**Screening sulfur-doped crystals for a prescribed substitution energy**

This search goes through 12 sulfur-doped crystals to find a substitution energy of 1.2 eV within 0.2 eV. The calculations use MACE-MPA-0 in MACE, one candidate at a time. The distance to the site's neighbours of each candidate is known from earlier calculations. The values are listed below.

```
candidate  crystal structure                                                            defect  mean distance to neighbours (Å)
SiO2                      P1                                         S-doped, cell of 60 atoms                           2.1173
Si3Ge3N8                R-3m                                         S-doped, cell of 28 atoms                           2.1787
Ca4Te3Se               Pm-3m                                         S-doped, cell of 32 atoms                           3.0759
Si3N4                 P6_3/m                                         S-doped, cell of 28 atoms                           2.0925
GaIn3As4                Amm2                                         S-doped, cell of 32 atoms                           2.6749
NbGaO4                  C2/m                                         S-doped, cell of 36 atoms                           2.2491
In2AsP                  C222  S-doped, +1% biaxial strain in the (110) plane, cell of 32 atoms                           2.6780
HfN                rock salt                                         S-doped, cell of 32 atoms                           2.4194
Cd5Te4Se                  Cm                                         S-doped, cell of 30 atoms                           2.6169
BaTiO3                  Amm2                                         S-doped, cell of 40 atoms                           2.3536
Cs2HfCl6               Fm-3m                                         S-doped, cell of 36 atoms                           2.3448
Zr2CN                 P4/mmm                                         S-doped, cell of 32 atoms                           2.4837
```

The choice of candidates is guided by earlier results for sulfur-doped crystals. In these, the substitution energy is mostly lower when the distance to the site's neighbours is larger.

The first candidate is S-doped BaTiO3, with a substitution energy of 3.8 eV.

The value lies above the target. The next choice is S-doped In2AsP, with a larger distance to the site's neighbours of 2.6780 Å. It gives −0.2 eV.

A linear estimate from the last two results places the target near a distance to the site's neighbours of 2.5645 Å. The closest remaining candidate is S-doped Cd5Te4Se, at 2.6169 Å, which gives −0.2 eV.

Too low a result calls for a smaller distance to the site's neighbours. The candidate S-doped HfN, at 2.4194 Å, gives 2.5 eV.

Drawing a straight line through the last two results gives a distance to the site's neighbours near 2.5145 Å. S-doped Zr2CN, with a distance to the site's neighbours of 2.4837 Å, is the nearest candidate left and yields 1.3 eV.

This crystal meets the target within the tolerance. The search is complete.